**Finding a target density in crystals that contain nitrogen**

Among 11 crystals that contain nitrogen, we look for a density of 3.03 g/cm³ within 0.10 g/cm³. Candidates are run one after another, with PW91 in SIESTA.

The table lists the known mean atomic mass of every candidate.

| candidate | mean atomic mass (u) |
|---|---|
| YScN2 (C2/m) | 40 |
| K10N3Cl (P-6m2) | 33 |
| Si3N4 (P31c) | 20 |
| MgSiN2 (I-42d) | 20 |
| CsYCdN2 (P-4m2) | 72 |
| Ti3VC2N2 (Cm) | 31 |
| YAl2InN4 (Cmmm) | 39 |
| Sr2ZnN2 (I4/mmm) | 54 |
| Zr2HfCN2 (I4mm) | 67 |
| Ti4AlN3 (P6_3/mmc) | 33 |
| Sc2InN3 (I4/mmm) | 41 |

For crystals that contain nitrogen, those with a higher mean atomic mass mostly have a higher density. We use this to choose the next candidate.

For Sc2InN3, the first candidate, the density is 5.62 g/cm³. The value is above the target. We move to a lower mean atomic mass and try Si3N4 (20 u), which gives 3.08 g/cm³. This crystal fits, and the search is done after two runs.